Using PBEsol in VASP, we searched for the biaxial strain in the (11-20) plane at which the density of Zr3HfMo2N6 (P-3m1) equalled 8.885 g/cm³ within 0.010 g/cm³. Only -1, -0.5, 0, +0.5 and +1 % were open to calculation, so the answer had to be chosen from among these values.

A first run was made at 0 %. It gave 8.941 g/cm³.

Given a value that was too high, and given that stretching a crystal usually lowers its density, the search moved to +1 %. The calculation returned 8.829 g/cm³.

From the last two runs, a linear estimate put the target at about +0.50 %. The nearest setting we could use was +0.5 %. It gave 8.886 g/cm³.

With the result inside the tolerance around the target of 8.885 g/cm³, the search finished after three runs.